Calculations with LDA (GPAW 26.7.0) were run on one candidate after the other to find which of 12 crystals that contain hafnium has a band gap of 3.3 eV, with a tolerance of 0.1 eV. For every crystal, the structure entering these calculations had first been relaxed with PBE. Below, the candidates are listed together with their mean atomic mass, which is known beforehand.

| candidate | structure | mean atomic mass (u) |
|---|---|---|
| Zr4Hf3Sn | Pmm2 | 127 |
| ZrHfTaN3 | P2_1/m | 82 |
| HfGeO4 | P-42_1m | 53 |
| HfTi | C2/m | 113 |
| Hf2SiPbO8 | P2 | 60 |
| ZrHf2TiO8 | P-42m | 52 |
| ZrHf3O8 | Amm2 | 63 |
| SrHfAl2O6 | R32 | 42 |
| HfGeO4 | Pmmn | 53 |
| HfGeO3 | Amm2 | 60 |
| Ba2HfTiO6 | P4mm | 60 |
| HfTiMo2CN3 | P3m1 | 59 |

For crystals that contain hafnium, earlier results indicate that the band gap is mostly smaller where the mean atomic mass is higher. This relation was used to choose candidates. For Hf2SiPbO8, the first candidate, the result is 2.0 eV. Since the value is below the target, the next choice is SrHfAl2O6, whose mean atomic mass is lower at 42 u. The result is 3.6 eV. The linear estimate based on the last two results is a mean atomic mass of about 45 u. Of the candidates not yet calculated, ZrHf2TiO8 (52 u) lies nearest and yields 3.3 eV. This matches 3.3 eV within the tolerance, and the search ends with this crystal.